Searching among crystals of space group I4/mcm for a given Grüneisen parameter

The question is which of 12 crystals of space group I4/mcm reaches a Grüneisen parameter of 1.24, within 0.03. We answer it by calculating one candidate after the other with PBEsol in VASP.

Earlier calculations give the following values of Debye temperature for the candidates.

\begin{tabular}{lr}
\hline
candidate & elastic Debye temperature (K) \\
\hline
BaZrO3 & 479 \\
Ta2Co & 316 \\
KInTe2 & 156 \\
RbInTe2 & 142 \\
Ni2B & 600 \\
Ta2Si & 385 \\
Zr2Fe & 268 \\
Cr2B & 846 \\
Hf2Ge & 349 \\
KAuF4 & 183 \\
GaPt3 & 272 \\
KAgF4 & 219 \\
\hline
\end{tabular}

To choose the next candidate, we use a trend seen in earlier results for crystals of space group I4/mcm: where the Debye temperature is higher, the Grüneisen parameter is mostly larger as well.

Starting with Ta2Si, we obtain 1.62.

Too high, then, and so the next candidate should have a lower Debye temperature. We take KAuF4 (183 K) and find 1.24.

The search is finished, since this crystal comes close enough to 1.24. It took two runs.